Using PBE+D3(BJ) in VASP, we will calculate the maximum zone-centre phonon frequency without LO shift of 8 crystals of two elements one by one until we find one at 155.8 cm⁻¹, allowing a deviation of 20.0 cm⁻¹. The table below collects the mean nearest-neighbour distance for all candidates, known from earlier calculations.

```
candidate	mean nearest-neighbour distance (Å)
CdBi2 (I4/mmm)	3.3137
CdI2 (P-3m1)	3.0006
MgO (P4/nmm)	1.9867
ZnTe (zinc blende)	2.6363
PbO (P4/nmm)	2.3419
BSb (zinc blende)	2.2644
PtO2 (CdI2 type)	2.0447
SnO (Pmn2_1)	2.1534
```

Earlier results for crystals of two elements show that those with a larger mean nearest-neighbour distance mostly have a lower maximum zone-centre phonon frequency without LO shift. We can use this to guide the choice. We begin with BSb. Its calculated maximum zone-centre phonon frequency without LO shift is 600.5 cm⁻¹. The value lies above the target. A crystal with a larger mean nearest-neighbour distance is therefore next: CdI2, whose mean nearest-neighbour distance is 3.0006 Å. It gives 147.7 cm⁻¹. Here we have found the crystal we wanted, after two runs.